**Share of Ta replaced by Fe needed to reach a target volume per atom in Ta (bcc)**

At which share of Ta replaced by Fe does the volume per atom of Ta (bcc) reach 13.83 Å³, within 0.30 Å³? This is answered here by calculations with EAM in LAMMPS. For this question, results exist at 0, 25, 50, 75 and 100 % only.

The first run, at 0 %, gives 18.01 Å³. The search began at one boundary of the settings, where the value proved too high. Moving to the only side left, it tries 25 % and finds 15.77 Å³. From the last two runs, a linear estimate places the target at roughly 47 %. The next run is at 50 %, the closest available setting, and yields 13.84 Å³. This is close enough to 13.83 Å³ to stop, after three runs in total.